A target band gap among crystals that contain zirconium

Goal: a band gap of 5.33 eV (tolerance 0.20 eV) among 9 crystals that contain zirconium. Method: r2SCAN in the unnamed plane-wave code, one candidate per run.

From earlier calculations I already have the shortest interatomic distance for every candidate, as shown in the following table.

```
candidate  structure  shortest distance (Å)
PbZrO3          Amm2                   2.02
ZrSiO4      I4_1/amd                   1.62
ZrO2        P4_2/nmc                   2.07
ZrO2          P2_1/c                   2.05
Zr3Si2        P4/mbm                   2.45
ZrO2        fluorite                   2.20
ZrS2        fluorite                   2.71
ZrSi2           Cmcm                   2.39
ZrN        rock salt                   2.29
```

For crystals that contain zirconium, earlier results show that a larger shortest interatomic distance mostly goes with a smaller band gap, and I choose the next candidate on that basis.

I began with ZrSi2, whose band gap I calculated as 0.00 eV.

The result is below the target. Next came ZrSiO4, with a smaller shortest interatomic distance of 1.62 Å, which gave 5.25 eV.

This is the crystal the search was meant to find, and no further candidates need checking.